Calculations with HSE06@PBE in GPAW search 11 films with (100) faces for an electron affinity of 2.3 eV, within 0.1 eV, one candidate at a time. We take the geometries from an earlier relaxation with PBEsol. The following table reports the band gap of each candidate as known from earlier calculations.

| candidate | crystal structure | film | band gap (eV) |
|---|---|---|---|
| PbBrF(100) | P4/nmm | 6.2 Å | 3.51 |
| AlGa2P2N(100) | Imm2 | 5.4 Å | 0.96 |
| Zn5Te2Se3(100) | Imm2 | 4.1 Å | 3.32 |
| CdPbSe2(100) | Pmn2_1 | 4.0 Å | 1.57 |
| Mg5Zn2O7(100) | C2/m | 9.4 Å | 3.77 |
| Ga3AsP2(100) | Cmc2_1 | 5.8 Å | 1.64 |
| NaLiGa2Te4(100) | I-4 | 16.9 Å | 2.27 |
| HfO2(100) | P4_2/nmc | 16.0 Å | 5.42 |
| GaPO4(100) | I-4 | 7.4 Å | 5.05 |
| MgGe3SnO8(100) | – | 10 Å, Sn at the surface | 4.56 |
| LiGaSeS(100) | Pmn2_1 | 9.7 Å | 2.95 |

For films with (100) faces, earlier results link a larger band gap to a smaller electron affinity in most cases, and the search relies on this link.

The search starts with AlGa2P2N(100), whose electron affinity comes out at 4.5 eV.

The value lies above the target, and Mg5Zn2O7(100), with a larger band gap of 3.77 eV, comes next. The calculation yields 2.3 eV.

This crystal is the one the search looks for, so the search ends.